**Matching a wanted formation energy within crystals that contain phosphorus**

To find which of 13 crystals that contain phosphorus reaches a formation energy of -0.69 eV/atom (within 0.08 eV/atom), I ran PBE+U in VASP on one candidate after another.

For each candidate I already had the mean atomic mass, shown in this table.

```
candidate  structure  mean atomic mass (u)
Eu2ZnP2       Cmc2_1                 86.25
CrNiPO5         C2/c                 27.71
MnZn3P2O9       C2/m                 30.47
EuOs4P12        Im-3                 75.56
V2CoP2O10     P2_1/c                 25.52
Co2NiPO7          Cm                 29.05
LiVP2O7         P2_1                 21.07
Gd3Si2P4        C2/c                 72.42
GdRu4P12        Im-3                 54.90
NiAgP2O7          Cc                 30.95
CsMnP3O9       P-6c2                 30.34
BaNiP2O7         P-1                 33.63
KCoP2O7          P-1                 24.72
```

I chose the next candidate using a trend from earlier results: for crystals that contain phosphorus, a higher mean atomic mass mostly means a higher formation energy. First I calculated EuOs4P12 and got -0.56 eV/atom. Since the value is too high, the next choice is Gd3Si2P4, whose mean atomic mass is lower at 72.42 u. The result is -0.74 eV/atom. So this is the crystal I was looking for.